The task is to find the pressure at which GaN (zinc blende) has a change in volume per atom of -2.605 %, to within 0.100 %. Each run uses Tersoff in LAMMPS. Runs can only be done at 2, 4, 6 and 8 GPa. Nothing in between is available.

A first run at 2 GPa gives a value of -0.936 %.
With the first run at an extreme setting giving too high a value, there was only one way to go, and 4 GPa was run next, giving -1.824 %.
The linear estimate from the last two runs puts the target near 5.8 GPa. We run at 6 GPa, the closest setting, and obtain -2.671 %.
That is close enough to the target of -2.605 %, so the search stops here after three runs.